The question is at which pressure the lattice parameter c of Al4In2BiAs4P (P3m1) reaches 20.116 Å, within 0.030 Å. I answered it with PBEsol calculations in the unnamed code. The choice is limited to 0, 1.5, 3, 4.5 and 6 GPa, so any answer has to be one of those.

The run at 1.5 GPa is the starting point, and it yields 20.504 Å. The value so far is too high. Since pressure usually shortens the lattice parameters, the next setting to try is 3 GPa, and that gives 20.364 Å. A linear estimate from the last two runs says about 5.7 GPa. So the next run is at 6 GPa, the nearest available, giving 20.124 Å. The result is within the tolerance around the target, which ends the search after three runs.